The distance to the site's neighbours of SiO2 (C2) as a function of share of O replaced by N

At which share of O replaced by N does SiO2 (C2) reach a distance to the site's neighbours of 1.6812 Å, within 0.0005 Å? We answer this with r2SCAN calculations in VASP. Only the settings 0, 4.17, 6.25 and 12.5 % are available for runs.

At 12.5 %, the first result is 1.6822 Å. Since the opening run used a limiting setting and its value was too high, only one side is left to try. Running 4.17 % next gives 1.6780 Å. Next comes 6.25 %, between 4.17 % and 12.5 %, where the target lies. It gives 1.6798 Å. Among the available settings, none meets 1.6812 Å within the tolerance. The two neighbours 6.25 % and 12.5 % enclose it, with 12.5 % closest at 1.6822 Å. Linear interpolation between their results gives about 9.9 %.